The pressure at which the volume per atom of Si4GeSnO12 (C2) reaches 13.3 Å³, within 0.1 Å³, is determined from rigid-ion Morse calculations performed with LAMMPS. Only the settings 0, 2, 4 and 8 GPa were accessible to the calculations.

A value of 14.1 Å³ results from the initial calculation at 0 GPa.

The current value was too high. Given that pressure lowers the volume per atom, a run at 4 GPa was carried out, and 12.6 Å³ was found.

From a straight line through the two most recent results, the target is expected at about 2.1 GPa. At 2 GPa, the nearest available setting, 13.3 Å³ is obtained.

The tolerance is therefore satisfied, and the search was completed after three runs.